# Screening crystals of four elements by transverse speed of sound

Which of these 14 crystals of four elements has a transverse speed of sound of 4.40 km/s, within 0.10 km/s? We find out by running PET-OMat-S in UPET on one candidate at a time.

The table below collects the volume per atom of each candidate, as earlier calculations give it.

| candidate | structure | volume per atom (Å³) |
|---|---|---|
| Pd2Sb2PCl | P2_1 | 21.1 |
| Ni2Pt2SiGe3 | Pm | 14.8 |
| BaZrGa2O6 | P4/mmm | 11.8 |
| FeCuSbAs | P3m1 | 16.9 |
| Hf2TiNbO8 | C2/m | 12.1 |
| VNi3Si3Ge | Pm | 13.0 |
| Ta3Nb3AsP5 | Cm | 16.3 |
| HfNb2VO8 | Pmmm | 12.1 |
| NbAg2BiO6 | R-3 | 13.4 |
| Cs3RbGa4S8 | C2 | 32.5 |
| AlGaPN | Pmc2_1 | 15.4 |
| Si8GeSnC2 | Cm | 17.7 |
| Sr3VMnO8 | R3m | 14.5 |
| ZrWMo2N4 | P-3m1 | 10.6 |

Here the volume per atom helps us. For crystals of four elements, earlier results show that a larger volume per atom mostly means a lower transverse speed of sound, so we pick candidates accordingly.

We begin with AlGaPN and get 4.25 km/s. Too low. We move to a smaller volume per atom and take Sr3VMnO8, whose volume per atom is 14.5 Å³. It gives 2.66 km/s. That goes against the rule of thumb: Sr3VMnO8 takes us away from the target. Clearly volume per atom isn't the whole story, so we continue. Since we're below the target, we try ZrWMo2N4, with its smaller volume per atom of 10.6 Å³. It gives 4.46 km/s. That is the one we want, so we stop the search after three runs.